**Tuning the density of Cd6Te2SeS3 (P3m1) by biaxial strain in the (11-20) plane**

The biaxial strain in the (11-20) plane is sought at which the density of Cd6Te2SeS3 (P3m1) comes to 5.47 g/cm³, within 0.01 g/cm³. The density is calculated with PBEsol in SIESTA. The admissible settings are 0, +1, +2 and +3 %, and no others.

Run 1 (+2 %): 5.39 g/cm³. The value so far is too low. Since stretching a crystal usually lowers its density, the next setting is 0 %, on the side this indicates. It gives 5.48 g/cm³. That meets the target: 0 %, with 5.48 g/cm³, after two runs.